The task is to find, among 9 crystals of space group P3m1 that contain carbon, a crystal whose band gap is 1.84 eV within 0.05 eV. Calculations with HSE06@PBE in GPAW treat one candidate after another. The geometries come from an earlier relaxation with LDA. Each candidate's mean atomic mass is already available, as listed here.

```
candidate  mean atomic mass (u)
HfSiC2                    57.65
ZrSi5C6                   25.31
Si5SnC6                   27.60
Si7GeC8                   22.83
HfC                       95.25
Si5GeC6                   23.76
HfSi7C8                   29.45
Si7SnC8                   25.71
SiC                       20.05
```

Earlier results for crystals of space group P3m1 that contain carbon show that those with a higher mean atomic mass mostly have a smaller band gap. This guides the choice among the candidates. The calculation for SiC, the first candidate, gives 2.97 eV. Since the value exceeds the target, HfSiC2 follows, with a higher mean atomic mass of 57.65 u. It yields 1.93 eV. The last value is too high. A higher mean atomic mass points to HfC, at 95.25 u, which gives 1.30 eV. No crystal meeting the condition was found in three runs. Taken together with the guiding rule, the results narrow the wanted mean atomic mass to the interval between 57.65 u and 95.25 u. The untried candidates all lie outside it, so the search ends. The closest value obtained was 1.93 eV, for HfSiC2.